# Finding the strain along [001] under uniaxial stress that gives ZnSnPbSe4 (I-4) a set band gap

The question is which strain along [001] under uniaxial stress brings the band gap of ZnSnPbSe4 (I-4) to 1.101 eV, within 0.005 eV. Each run uses HSE06@PBE in GPAW 26.7.0. Before these calculations, each structure was relaxed with r2SCAN. The search is limited to runs at -2, -1, 0, +1 and +2 %.

Run one: +2 %, with 1.205 eV. The first run used the extreme setting and gave a value that is too high, so only settings on one side remain. The next is +1 %, which gives 1.179 eV.

A linear estimate from the last two runs puts the target near −2.0 %. The closest setting, −2 %, yields 1.100 eV. The result lies within tolerance, and the search is complete after three runs.